# The band gap of SiO2 (P3_121) as a function of share of Si replaced by Ti

The aim was to find the share of Si replaced by Ti at which SiO2 (P3_121) has a band gap of 4.0 eV, to within 0.1 eV, using PBEsol calculations in VASP 6.6.1. The available runs are restricted to 0, 33.3, 66.7 and 100 %, and intermediate settings were not computed.

A first calculation at 0 % yields 5.7 eV. With the first run at an extreme setting giving too high a value, there was only one way to go, and 33.3 % was run next, giving 4.3 eV.

Since the value moved toward the target without reaching it, we went on to 66.7 %, which yields 3.6 eV. Between the neighbouring settings 33.3 % and 66.7 % the result crosses the target of 4.0 eV, but neither lies within the tolerance, so no available setting fits. Of the two, 33.3 % comes closest with 4.3 eV, and a linear estimate puts the target at about 48 %.